**Using thickness of a film with (10-10) faces to adjust the electron affinity of CdSe (wurtzite)**

Calculations with PBEsol in GPAW 26.7.0 are used to answer one question: at which thickness of a film with (10-10) faces does CdSe (wurtzite) reach an electron affinity of 4.55 eV, within 0.04 eV? Not every setting can be computed. The runs are limited to 3.7, 7.5, 11.2 and 14.9 Å.

At 7.5 Å, the starting point, the value comes out as 4.37 eV. That is too low. One run does not show which way to go, so a second run follows at 3.7 Å. It gives 3.87 eV.

That step took us away from the target. We turn around and try 14.9 Å, obtaining 4.67 eV. With the target between the results at 7.5 Å and 14.9 Å, the obvious next step is 11.2 Å. It yields 4.54 eV. We are now within the tolerance, and the search is complete.

The runs described so far are gathered below. Each row is one run, listed in the order in which it was made.

| thickness (Å) | electron affinity (eV) |
|---|---|
| 7.5 | 4.37 |
| 3.7 | 3.87 |
| 14.9 | 4.67 |
| 11.2 | 4.54 |